Setting the basal-plane lattice thermal conductivity at 300 K of Ga3AsP2 (P3m1) by varying the biaxial strain in the (0001) plane

Sought: the biaxial strain in the (0001) plane that brings the basal-plane lattice thermal conductivity at 300 K of Ga3AsP2 (P3m1) to 42.8 W/(m K), within 0.1 W/(m K). Each run uses PBEsol in VASP 6.6.1. Runs are restricted to -2.25, -1.5, -0.75 and 0 %, and the search is confined to these settings.

First, 0 %: the run gives 41.4 W/(m K).

The first run used the setting at one end of the range, and its result was too low. Only settings on one side remain, so the next run used -0.75 %, which gave 42.9 W/(m K). Since the result is within the tolerance, the search ends.